Which strain along [010] under uniaxial stress gives CsCu2Br3 (Cmcm) an effective hole mass of 1.99 mₑ, within 0.01 mₑ? Runs with PBE+D3(BJ) in CP2K 2026.2 settle it. Atomic positions and cells were first relaxed with r2SCAN. The available settings are -1, -0.5, 0, +0.5 and +1 %, and no others can be run.

First run: 0 %, result 1.94 mₑ. The value is below the target. With one run the direction is unknown, so a second run follows at -1 %. It gives 1.89 mₑ. The last two results, joined by a straight line, hit the target at about +1.00 %. A run at +1 %, the nearest setting, gives 1.99 mₑ. This meets the target of 1.99 mₑ within the tolerance, and the search ends after three runs.